Finding the right biaxial strain in the (001) plane for a target Fermi velocity of HfTiN2 (P4/mmm)

The question here: at what biaxial strain in the (001) plane does the Fermi velocity of HfTiN2 (P4/mmm) reach 7.51 ×10⁵ m/s, within 0.01 ×10⁵ m/s? We answer it with PBEsol calculations in VASP 6.6.1. Only the settings -1, 0, +1 and +2 % can actually be computed here.

At +1 %, the first result is 7.42 ×10⁵ m/s. Too low so far. A second run at +2 %, to learn the direction, gives 7.33 ×10⁵ m/s. A straight line through the last two runs reaches the target at about 0.0 %. The nearest available setting is 0 %, and it gives 7.48 ×10⁵ m/s. That step went the right way but not far enough, so we go further, to −1 %. It gives 7.51 ×10⁵ m/s. This is within the tolerance, and no further runs are needed.